Finding the pressure that gives ZrSiO4 (I4_1/amd) its wanted mean nearest-neighbour distance

The task: find the pressure that gives ZrSiO4 (I4_1/amd) a mean nearest-neighbour distance of 1.7027 Å, within 0.0020 Å. We use PBE in Quantum ESPRESSO 7.5. Only the settings 0, 5, 10 and 20 GPa are available for a run, and the search stays within them.

At 0 GPa, the first calculation yields 1.7248 Å.

The current result is too high. Since pressure usually brings the atoms closer together, the next run moves to 10 GPa, which gives 1.7030 Å.

That is close enough to the target of 1.7027 Å, and the search ends here.